### Screening crystals that contain nitrogen by elastic constant C13

Goal: an elastic constant C13 of 80 GPa, to within 6 GPa. The candidates are 8 crystals that contain nitrogen. PET-OMat-S calculations in UPET are run for one at a time. Below is the formation energy of each candidate, taken from earlier calculations.

| candidate | formation energy (eV/atom) |
|---|---|
| ZrTiNb2N4 (R3m) | -1.35 |
| InCo6BiN2 (P4/mmm) | 0.08 |
| ZrTi2WN4 (P-3m1) | -1.16 |
| AlGaIn4N6 (P3m1) | -0.22 |
| Li2GeN2 (I4/mmm) | -0.19 |
| HfMoN2 (P3m1) | -0.89 |
| ZrNb2CN2 (I4/mmm) | -1.00 |
| YSc3In4N8 (P3m1) | -0.82 |

Earlier results for crystals that contain nitrogen show a trend. Those with a higher formation energy mostly have a lower elastic constant C13. This guides the choice.

First up: YSc3In4N8, with an elastic constant C13 of 93 GPa. The value is above the target. Next is AlGaIn4N6, with a higher formation energy of -0.22 eV/atom. It gives 79 GPa. Close enough. This is the crystal with a result near 80 GPa, and no more candidates are needed.